# Target effective electron mass among crystals of space group P6_3/mmc

Which of 9 crystals of space group P6_3/mmc has an effective electron mass of 0.58 mₑ, within 0.01 mₑ? Candidates were calculated one at a time with r2SCAN+rVV10 in the unnamed code. The candidates, with their minimum direct gap from earlier calculations, were as follows.

| candidate | minimum direct gap (eV) |
|---|---|
| InTe | 0.81 |
| Zn2AlInO5 | 2.11 |
| LuAuO2 | 2.88 |
| Rb3W2Cl9 | 1.33 |
| WTe2 | 1.07 |
| ZnMoN2 | 1.75 |
| WS2 | 1.90 |
| InSe | 0.85 |
| MoTe2 | 1.09 |

Previous results for crystals of space group P6_3/mmc indicated that the effective electron mass mostly rose with the minimum direct gap, those with a larger minimum direct gap having a larger effective electron mass. The search followed this.

The calculation for InSe, taken first, gave 0.11 mₑ. The value was below the target. A larger minimum direct gap was needed, and MoTe2, at 1.09 eV, gave 0.51 mₑ. Since the value fell short of the target, Rb3W2Cl9, with its larger minimum direct gap of 1.33 eV, was taken next, giving 6.70 mₑ. No untried candidate was found with a minimum direct gap between 1.09 eV and 1.33 eV, the range in which the results and the search rule placed the wanted crystal. The nearest value recorded was 0.51 mₑ, for MoTe2. The search was closed at that point.